We search for the pressure at which the mean nearest-neighbour distance of Co2NiPtSi4 (Pm) reaches 2.284 Å within 0.001 Å, computing each run with PBEsol in GPAW 26.7.0. We restrict the calculations to the settings 0, 1.5, 3, 4.5 and 6 GPa, since the setup admits no others.

At 0 GPa, the first calculation yields 2.289 Å.

So far the value is too high. We know that pressure usually brings the atoms closer together. The next run therefore uses 3 GPa and returns 2.279 Å.

A straight line through the last two runs reaches the target at about 1.5 GPa. The nearest available setting is 1.5 GPa, and it gives 2.284 Å.

The value falls within the tolerance. We stop the search.